At what pressure does the density of ZrHf4O10 (C2/m) reach 10.44 g/cm³, within 0.02 g/cm³? Calculations with PBEsol in VASP 6.6.1 were used to find out. Bear in mind that we can only look at 0, 2.5, 5 and 10 GPa, since those are the settings for which runs can be done here.

A first calculation at 0 GPa yields 10.08 g/cm³. The value so far is too low. Since pressure raises the density, the next setting to try is 2.5 GPa, which gives 10.17 g/cm³. A straight line through the last two runs reaches the target at about 10.0 GPa. The nearest available setting is 10 GPa, which gives 10.43 g/cm³. That meets the target within the tolerance, which ends the search after three runs.

The following table gathers the runs described above, listed in the sequence in which they were made.

| pressure (GPa) | density (g/cm³) |
|---|---|
| 0 | 10.08 |
| 2.5 | 10.17 |
| 10 | 10.43 |